## Crystals of space group P3m1: locating a target transverse speed of sound

Among 13 crystals of space group P3m1, the one sought has a transverse speed of sound of 1.90 km/s, allowing 0.09 km/s. Its transverse speed of sound is obtained candidate by candidate with r2SCAN in VASP.

Below, the mean nearest-neighbour distance of each candidate is given as found in earlier calculations.

| candidate | mean nearest-neighbour distance (Å) |
|---|---|
| GaIn2AsP2 | 2.47 |
| GaIn2Sb3 | 2.75 |
| ScAlGaN3 | 2.11 |
| SiGe | 2.39 |
| AlIn3N4 | 2.05 |
| Cd2HgSeS2 | 2.58 |
| GaIn2As3 | 2.55 |
| Mg2CdTe2Se | 2.70 |
| Hg4TeSe3 | 2.70 |
| AlIn2P3 | 2.45 |
| Be3HgSeS3 | 2.18 |
| AlGaBi2 | 2.76 |
| Ga3P2N | 2.16 |

For crystals of space group P3m1, earlier results show that the transverse speed of sound is mostly lower where the mean nearest-neighbour distance is larger. This rule guides which candidate comes next.

The search opens with GaIn2As3, whose transverse speed of sound comes out as 2.40 km/s.

With the result too high, Mg2CdTe2Se is chosen for its larger mean nearest-neighbour distance of 2.70 Å. It returns 1.85 km/s.

With this result, the crystal sought has been found, and the search stops after two runs.